Target for ZnS (P6_3mc): a mean nearest-neighbour distance of 2.2776 Å, within 0.0030 Å. I change the pressure and calculate each setting with LDA in SIESTA. Runs are possible at 0, 2, 4, 6 and 8 GPa and at no other setting.

Run 1 at 2 GPa: 2.2918 Å.

Result is too high. From physics, pressure usually brings the atoms closer together. Next I ran 6 GPa, and it gave 2.2623 Å.

The linear estimate from the last two runs is about 3.9 GPa. I used 4 GPa, the closest setting, and got 2.2764 Å.

This is within tolerance, so the search ends after three runs.